I wanted to find the isotropic strain at which Mg2Sn (Fm-3m) has a volume per atom of 26.8 Å³, give or take 0.1 Å³, and used PBE in the unnamed code to get there. Keep in mind that I can only compute at -1.15, -0.86, -0.74, 0 and +0.52 %.

I started at 0 % and got 26.4 Å³.
So far the value is too low. We know that a stretched lattice has more volume per atom, so the next setting I tried was +0.52 %. It gave 26.8 Å³.
That meets the target within the tolerance, after two runs.